# Search over biaxial strain in the (001) plane for a target volume per atom in Sr2TiNbO6 (P4/mmm)

We search for the biaxial strain in the (001) plane at which the volume per atom of Sr2TiNbO6 (P4/mmm) reaches 13.133 Å³ within 0.020 Å³, computing each run with PBE in VASP. Runs are possible only at 0, +0.75, +1.5 and +2.25 %, and the search therefore stays within this set.

We begin with a run at 0 %. It gives 12.856 Å³. The current value is too low. Since stretching a crystal usually gives it more volume, the search moves to +0.75 %, which gives 12.996 Å³. From a linear estimate through the last two points, the target lies at about +1.48 %. At the nearest setting, +1.5 %, we find 13.139 Å³. This lies within the tolerance, and the search ends after three runs.

The table below lists all runs described above, in the order in which we make them.

<table>
<tr><th>strain (%)</th><th>volume per atom (Å³)</th></tr>
<tr><td>0</td><td>12.856</td></tr>
<tr><td>0.75</td><td>12.996</td></tr>
<tr><td>1.5</td><td>13.139</td></tr>
</table>